## Searching over the biaxial strain in the (110) plane for a wanted strain normal to the plane in TaIrGe (half-Heusler)

The target for TaIrGe (half-Heusler) is a strain normal to the plane of −0.873 %, within 0.200 %. The setting to find is the biaxial strain in the (110) plane, and PET-MAD-S 1.6 calculations in UPET are used for it. The choice is limited to -2, -1, +1 and +2 %. Settings in between can't be run.

We start at −1 % and get 0.883 %. The value so far is too high. Since a crystal that is stretched in a plane usually gets thinner across it, the next setting to try is +2 %. It gives −1.650 %.

The last two runs, joined by a straight line, point to about +1.1 %. So the next run is at +1 %, the nearest setting available, and it gives −0.812 %. Close enough to the target of −0.873 %. The search ends after three runs.